Al2CuIr (P4/mmm): setting the lattice parameter a by changing the share of Al replaced by Zn

At which share of Al replaced by Zn does the lattice parameter a of Al2CuIr (P4/mmm) reach 2.9649 Å, within 0.0006 Å? Calculations with r2SCAN in VASP answer this. Only the values 0, 6.25, 12.5 and 25 % can be sampled in the calculations.

The starting point is 25 %. It gives 2.9777 Å. Run one used the outermost setting, and the value came out too high. The remaining settings are all on one side. The search moved to 6.25 %. This run gave 2.9703 Å. Not far enough yet. Continuing in the same direction, the run at 0 % gives 2.9651 Å. This result lies close enough to the target of 2.9649 Å. The search stops after three runs.